The volume per atom of Zr5HfTi4Si6 (Amm2) should come to 17.730 Å³, within 0.040 Å³. I search over the biaxial strain in the (001) plane, with PET-OMAD-S in UPET. Only 0, +1, +2 and +3 % can be computed, so I stay with those.

Starting point +2 %. Result: 17.496 Å³.

So far the result is too low. I know that stretching a crystal usually gives it more volume. That points to +3 %, and there I got 17.739 Å³.

This result is within the tolerance, so no further runs are needed.

Between the runs, the exact target of 17.730 Å³ would lie at about +2.96 %.